For In (I4/mmm), we ask which pressure gives a density of 7.132 g/cm³, with a tolerance of 0.030 g/cm³, and answer it with PBE runs in VASP. Runs can be performed at 0, 1, 2, 3 and 4 GPa, but not at any intermediate setting.

Our first run is at 2 GPa and gives 7.277 g/cm³. The result so far is too high. Since pressure raises the density, we move to 0 GPa, which gives 6.929 g/cm³. A straight line through the last two runs reaches the target at about 1.2 GPa. The nearest available setting, 1 GPa, gives 7.112 g/cm³. This is within the tolerance, so the search ends here after three runs.

All the runs described above appear in the following table, in the order in which they were made.

```
pressure (GPa)  density (g/cm³)
2                         7.277
0                         6.929
1                         7.112
```